### Selection from crystals that contain tin by mean nearest-neighbour distance

Using SIESTA with PBE, the mean nearest-neighbour distance was computed candidate by candidate to find which of 13 crystals that contain tin comes to 2.11 Å within 0.04 Å.

Each candidate's mean atomic mass, known before the search, is shown below.

| candidate | mean atomic mass (u) |
|---|---|
| Ba2Zr3HfSn2O12 (Cm) | 57.8 |
| Ba2FeSnO6 (Fm-3m) | 54.5 |
| InAg6Sn (P4/mmm) | 110.1 |
| Sn5Bi (R-3m) | 133.8 |
| Ti2Sn (P6_3/mmc) | 71.5 |
| Cu5Pd4Sn3 (P3m1) | 91.6 |
| Sr2HfSnO6 (P4/mmm) | 56.8 |
| Mg4Zr2SiSnN8 (P1) | 33.7 |
| Cu2SnBi (P-6m2) | 113.7 |
| MgCd2SnO4 (Pmm2) | 54.0 |
| Cu3Sn (Fm-3m) | 77.3 |
| Cu5AuSn2 (Amm2) | 94.0 |
| CoNi3Sn4 (P2/m) | 88.7 |

Since, for crystals that contain tin, a higher mean atomic mass has mostly been found together with a larger mean nearest-neighbour distance, this trend served as a guide for the choice.

Calculation starts with Cu2SnBi, which gives 2.65 Å. As the value is above the target, Ti2Sn is chosen next for its lower mean atomic mass of 71.5 u, and it gives 2.78 Å. This step, to Ti2Sn, took the result away from the target despite the rule of thumb, and the mean atomic mass is therefore not all that matters. As the value is above the target, Mg4Zr2SiSnN8 is chosen next for its lower mean atomic mass of 33.7 u, and it gives 1.99 Å. Since the value is below the target, the next choice is Ba2FeSnO6, whose mean atomic mass is higher at 54.5 u. The result is 2.18 Å. A straight line through the last two results puts the target at a mean atomic mass of about 46.8 u. Of the remaining candidates, MgCd2SnO4 comes nearest (54.0 u) and gives 2.11 Å. Because this result lies within the tolerance, this crystal is the one sought, identified after five runs.